# Tuning the mean nearest-neighbour distance of In2O3 (Ia-3) by pressure

The question for In2O3 (Ia-3) is which pressure puts its mean nearest-neighbour distance at 2.1134 Å, allowing 0.0030 Å either way. We find out with PBE calculations in GPAW. Calculations were possible only at 0, 3, 6, 9 and 12 GPa.

Our first run is at 0 GPa, and it comes out at 2.1645 Å. The value so far is too high. Since pressure usually brings the atoms closer together, the next setting should lie on the side that corrects this, so we try 6 GPa, which gives 2.1366 Å. The straight line through the last two points meets the target at roughly 11.0 GPa. At 12 GPa, the closest available setting, the result is 2.1136 Å. The result is within the tolerance, so the search is complete after three runs in total.